### Finding the biaxial strain in the (0001) plane that gives LaTi2BiO6 (R32) the density of states near the Fermi level we want

We want the biaxial strain in the (0001) plane at which the density of states near the Fermi level of LaTi2BiO6 (R32) reaches 0.375 states/eV per atom, within 0.004 states/eV per atom, and we find it with PBEsol calculations in GPAW 26.7.0. We can only run calculations at -0.8, 0, +0.8 and +1.6 %, so those are the settings we have to work with.

The first run, at 0 %, gives 0.405 states/eV per atom. That is too high, and one run doesn't tell us which way to go, so we try -0.8 % next, which gives 0.440 states/eV per atom.

Fitting a straight line to the last two results, we land at roughly +0.69 %. The closest setting is +0.8 %, and there we get 0.375 states/eV per atom. This one lands close enough to 0.375 states/eV per atom, inside the tolerance, and the search ends.

Below, the runs appear in the order we made them, each one as described above.

```json
[
  {"strain (%)": 0, "DOS within 0.2 eV of the Fermi level (states/eV per atom)": 0.405},
  {"strain (%)": -0.8, "DOS within 0.2 eV of the Fermi level (states/eV per atom)": 0.440},
  {"strain (%)": 0.8, "DOS within 0.2 eV of the Fermi level (states/eV per atom)": 0.375}
]
```